The question here is at which biaxial strain in the (001) plane the volume per atom of Sr2TiSnO6 (Fm-3m) reaches 12.96 Å³, within 0.04 Å³. We'll answer it with PBEsol calculations in VASP 6.6.1. We can only run it at -2, -1, 0, +1 and +2 %, so those are the settings to pick from.

We start at 0 % and get 12.61 Å³. The value so far is too low, and we know that stretching a crystal usually gives it more volume. That points us to +2 %, which gives 12.98 Å³. This result meets the target within the tolerance, and with two runs made, we're finished. Between the runs, exactly 12.96 Å³ would fall at approximately +1.89 %, by interpolation.